Target: Young's modulus of 95.4 GPa (tolerance 4.0 GPa). Candidates: 15 crystals that contain aluminium. Method: r2SCAN+D3(BJ), VASP, one candidate per run. Earlier calculations give the following volume per atom for each candidate.

```
candidate,structure,volume per atom (Å³)
AlSb,wurtzite,29.129
Al4TeSeS2,P3m1,24.655
AlGaIn2P4,P3m1,22.675
AlGaInAs3,P3m1,24.287
Al3BSb2As2,Amm2,23.105
AlP,zinc blende,20.233
AlGaIn2Sb4,Pmm2,31.591
AlAs,Pa-3,20.799
Ga3AlN4,P-43m,11.079
Al3GaSb2As2,Amm2,25.642
AlGaIn2As4,Pmm2,25.148
AlInTe2,P-6m2,33.622
AlGePS,P3m1,21.781
AlSiPS,P3m1,21.125
AlIn3Se4,Cm,28.308
```

For crystals that contain aluminium, earlier results indicate that the Young's modulus is mostly lower where the volume per atom is larger. Candidates are selected accordingly.

Candidate 1: AlAs, result 125.6 GPa. Too high. Next candidate with a larger volume per atom: Al3BSb2As2 (23.105 Å³), result 111.5 GPa. Fitting a straight line to the last two points gives a volume per atom of about 25.738 Å³. Al3GaSb2As2, at 25.642 Å³, is the nearest match left. It yields 96.8 GPa. This crystal is the one that was looked for.